At what biaxial strain in the (010) plane does Ta2O5 (Pmmn) have a volume per atom of 14.08 Å³, within 0.01 Å³? PBE runs in VASP 6.6.1 are used to find out. The available settings are -1.5, -1, -0.5 and 0 %, and nothing in between can be run.

Run one: 0 %, giving 14.17 Å³. The value so far is too high. Since stretching a crystal usually gives it more volume, the next setting is −0.5 %. It gives 14.09 Å³. This lies within the tolerance. Done in two runs.